The formation energy is to be -1.0770 eV/atom, within 0.0400 eV/atom, for one of 14 crystals of space group P3m1 that contain iodine. Candidates are calculated singly with PET-OMat-S, using UPET. From earlier calculations, the mean nearest-neighbour distances of the candidates are as follows.

```
candidate  mean nearest-neighbour distance (Å)
CoNiPI                                  2.2295
Ba2SbI                                  3.4759
LuCuIN                                  2.1865
MnHgPI                                  2.7397
ZnHgBiI                                 2.8056
MnNiPI                                  2.4502
CuAuI2                                  2.6570
AgBiAsI                                 2.9303
Co2IN                                   2.0058
Cs3SbAsI9                               3.1862
Zn2AsI                                  2.6128
Cs3BiSbI9                               3.2925
MnZnPI                                  2.5918
Mg2AsI                                  2.7208
```

For crystals of space group P3m1 that contain iodine, earlier results show the formation energy is mostly lower where the mean nearest-neighbour distance is larger. That points the way. First, MnNiPI: -0.1148 eV/atom. Since the value exceeds the target, we choose a larger mean nearest-neighbour distance: Cs3BiSbI9 (3.2925 Å), which gives -1.0689 eV/atom. The result agrees with the target of -1.0770 eV/atom within the tolerance, so this is the crystal sought.